For GaSe (P-6m2), the number of layers giving an ionisation energy of 5.10 eV (within 0.03 eV) is determined by a series of PBE+D3 runs in SIESTA. Calculations are available for 1, 2, 3 and 4 layers only.

The first calculation, at 1 layer, results in 5.71 eV. The first run was made at the extreme setting and gave a value that is too high, so only settings on one side remain. The next run, at 2 layers, gives 5.35 eV. Since the last step fell short, the setting is moved further in the same direction, to 4 layers. This yields 5.12 eV. The target is thus met within the tolerance after three runs.

Each run described above is listed in the table, in order of execution.

| layers | ionisation energy (eV) |
|---|---|
| 1 | 5.71 |
| 2 | 5.35 |
| 4 | 5.12 |